Calculations with PET-OMAD-S in UPET 0.3.1 were used to locate the pressure at which the bulk modulus of AuSb2 (Pa-3) came to 122.69 GPa, within 2.00 GPa. Only the settings 0, 2, 4 and 8 GPa were available for the calculations.

The starting point was 0 GPa, with a result of 81.59 GPa. An extreme setting was used first, and its result was too low. This left settings on one side only. Of these, 2 GPa was calculated next, with a result of 92.61 GPa. Drawing a straight line through the last two points gave an estimate of about 7.5 GPa. The nearest available setting was 8 GPa, which gave 122.55 GPa. The result was accordingly accepted as matching the target of 122.69 GPa, and the search was stopped.

The runs were performed in the sequence given in the following table.

```
pressure (GPa)  bulk modulus (GPa)
0                            81.59
2                            92.61
8                           122.55
```